Problem: for VAlFe2 (Heusler), which biaxial strain in the (001) plane brings the in-plane stress to 2.74 GPa within 0.60 GPa? Each trial is an SCAN calculation in VASP 6.6.1. Runs are possible only at -1, -0.5, +0.5 and +1 %.

At +1 %, the first run gives 5.69 GPa. With the value too high and given that more stretching needs more tensile stress, the search moves to -0.5 %. Result: -2.94 GPa. A linear estimate gives about +0.49 %. The nearest setting that can be run is +0.5 %. It gives 3.00 GPa. This matches 2.74 GPa within the tolerance, which ends the search.